For MgGe2PbN4 (Cm), the density depends on pressure. The aim is a value of 6.373 g/cm³, within 0.030 g/cm³. The calculations are done with PBE in VASP. The settings at which a calculation may be performed are restricted to 0, 2, 4 and 8 GPa.

The search begins at 0 GPa. There the value is 6.253 g/cm³.

So far the result was too low. It is known that pressure raises the density. That pointed to 4 GPa as the next setting. The run gave 6.521 g/cm³.

Draw a straight line through the last two results. It meets the target near 1.8 GPa. The closest setting is 2 GPa, which gives 6.391 g/cm³.

The value is close enough to the target. No further runs are needed.

Here are all the runs described above. They are listed in the order they were made.

| pressure (GPa) | density (g/cm³) |
|---|---|
| 0 | 6.253 |
| 4 | 6.521 |
| 2 | 6.391 |